Among 13 crystals that contain tin, one with a band gap of 1.9 eV (tolerance 0.2 eV) is sought. Candidates are calculated one by one using mBJ in VASP. Relaxation of the structures had been done separately with r2SCAN. The table below gives the mean atomic mass of every candidate, known in advance.

| candidate | mean atomic mass (u) |
|---|---|
| HfSi2SnO8 (Cm) | 40.1 |
| SrCaSn2O6 (P4/mmm) | 46.1 |
| ZrSnPb2O6 (Fm-3m) | 72.0 |
| SnTe2O6 (Pa-3) | 52.2 |
| Sc2GeSnO7 (Cm) | 35.7 |
| HfSn3O8 (P2) | 55.2 |
| SiSn (wurtzite) | 73.4 |
| Ba3HfSnO7 (I4mm) | 68.4 |
| NbAlSn2O6 (Amm2) | 45.3 |
| Ba3SnO (Pm-3m) | 109.3 |
| Ba3HfSn2O9 (P4/mmm) | 64.8 |
| Ba2ZrSnO6 (P4/mmm) | 58.1 |
| CdSnO2 (P2_1/m) | 65.8 |

Guiding rule, from earlier results for crystals that contain tin: the mean atomic mass and the band gap mostly move in opposite directions, so a higher mean atomic mass points to a smaller band gap. The search begins with HfSi2SnO8, for which the result is 4.5 eV. The value exceeds the target. Next is Ba3HfSnO7, which has a higher mean atomic mass (68.4 u). Result: 4.1 eV. The result is too high. Ba3SnO, with a higher mean atomic mass (109.3 u), follows and gives 0.0 eV. Below target. The next candidate, SiSn, has a lower mean atomic mass of 73.4 u and returns 0.7 eV. Since the result is below target, ZrSnPb2O6 is chosen for its lower mean atomic mass of 72.0 u. It gives 3.7 eV. Status after five runs: no crystal found. The results and the search rule place the mean atomic mass of the wanted crystal between 72.0 u and 73.4 u, and no remaining candidate has a mean atomic mass there. Closest so far: SiSn, with 0.7 eV.